This search covers 8 crystals of space group Amm2 that contain nitrogen. The target is a density of 15.5 g/cm³, within 0.4 g/cm³. We run PBEsol in the unnamed code for one candidate at a time.

Below is the mean atomic mass of each candidate. These values are already known.

| candidate | mean atomic mass (u) |
|---|---|
| Ta5Nb3N8 | 80.97 |
| TaW2CN2 | 98.11 |
| ZrNbW2N2 | 96.64 |
| VW2CN2 | 76.44 |
| Ca4InAuN2 | 62.51 |
| CsCN | 52.98 |
| Ta2W3CN4 | 98.15 |
| NbW2CN2 | 83.44 |

Earlier results for crystals of space group Amm2 that contain nitrogen show a pattern. Those with a higher mean atomic mass mostly have a higher density. This guides our choice. The search begins with Ta5Nb3N8, which gives 12.9 g/cm³. The result is too low, so we go to a higher mean atomic mass. The next candidate is NbW2CN2 (mean atomic mass 83.44 u). We get 13.4 g/cm³. The value is below the target. So the next crystal should have a higher mean atomic mass. ZrNbW2N2 has 96.64 u, and it gives 12.1 g/cm³. The result for ZrNbW2N2 moved away from the target. This goes against the rule of thumb. So the mean atomic mass is not all that counts. We continue the search. Next comes Ta2W3CN4, chosen for its higher mean atomic mass of 98.15 u because the last result was too low, and it yields 15.8 g/cm³. The search ends here, after four runs. This is the crystal we looked for.